Which biaxial strain in the (100) plane gives CdAgIrSn (P2_1) a density of 12.21 g/cm³, within 0.02 g/cm³? Runs with PET-OMAD-S in UPET 0.3.1 settle it. No setting other than -1.6, -0.8, 0, +0.8 and +1.6 % can be run.

The run at 0 % comes first and returns 12.08 g/cm³. The value so far is too low. Since stretching a crystal usually lowers its density, the next setting is −0.8 %, which gives 12.20 g/cm³. That meets the target 12.21 g/cm³ within the tolerance. Search complete after two runs.